Question: which of 9 crystals of space group P2_1/m has a band gap of 1.36 eV, within 0.10 eV? The band gap is calculated for one candidate at a time, with GLLB-SC in GPAW. Before these calculations, all structures had been relaxed using PBE.

The mean atomic mass, already known, is listed for each candidate:

```
candidate   mean atomic mass (u)
SiGeSnN4                      39
ZrTiO4                        34
TaNbO5                        51
ZrHfSe4                       98
Hf2GeN4                       69
ZrTiS4                        45
GeSn2Te2Se                   107
NaHO                          13
Ge2SnN4                       46
```

Choice of candidate uses a trend from earlier results: among crystals of space group P2_1/m, those with a higher mean atomic mass mostly have a smaller band gap.

First candidate: TaNbO5, with a band gap of 4.01 eV. Since the value is too high, a crystal with a higher mean atomic mass is chosen next. This is ZrHfSe4, with 98 u, and it gives 1.41 eV. This crystal fits the target, and the search ends after two runs.